Among crystals of space group P-4m2 that contain chlorine, a crystal with the wanted band gap

Out of 9 crystals of space group P-4m2 that contain chlorine, we want the one with a band gap of 0.30 eV within 0.03 eV. The band gap comes from PBEsol calculations in VASP, done candidate by candidate.

From earlier calculations we already know the formation energy of every candidate. Here they are:

| candidate | formation energy (eV/atom) |
|---|---|
| ZrPCl | −0.90 |
| La2I2NCl | −1.43 |
| CuAgCl2 | −0.40 |
| Mn2NCl | −0.24 |
| Cs2Sn2Br3Cl3 | −1.42 |
| Cs2Pb2Br3Cl3 | −1.47 |
| Cs2Sn2I3Cl3 | −1.26 |
| K2Ge2Br3Cl3 | −1.23 |
| Cs2Ge2Br3Cl3 | −1.32 |

To pick candidates we lean on earlier results for crystals of space group P-4m2 that contain chlorine: those with a higher formation energy mostly have a smaller band gap.

1. The first candidate is La2I2NCl. Its band gap comes out as 1.09 eV.
2. To bring the value down we choose a higher formation energy: ZrPCl has −0.90 eV/atom and gives 0.42 eV.
3. Too high. The next candidate is CuAgCl2, with a higher formation energy of −0.40 eV/atom, and it gives 0.29 eV.

This is within the tolerance, so the search ends with this crystal after three runs.